At which biaxial strain in the (111) plane does AlRu (CsCl type) reach a Fermi velocity of 5.59 ×10⁵ m/s, within 0.02 ×10⁵ m/s? Runs with PBE in FLEUR MaX-R8.1 answer this. The crystal structures used here had been relaxed with PBEsol. The available settings are -1, 0, +1 and +2 %, and no others can be run.

Run 1: +2 %, result 5.42 ×10⁵ m/s. Too low on the first run, which already used an extreme setting. The search can only continue on the opposite side. 0 % gives 5.63 ×10⁵ m/s. Next setting +1 %, between 0 % and +2 %. Result: 5.53 ×10⁵ m/s. No setting meets the target. 0 % and +1 % are neighbours, and 5.59 ×10⁵ m/s lies between their results, but neither result is within tolerance. The closest is 0 % at 5.63 ×10⁵ m/s. A straight line between the two results reaches 5.59 ×10⁵ m/s at about +0.4 %.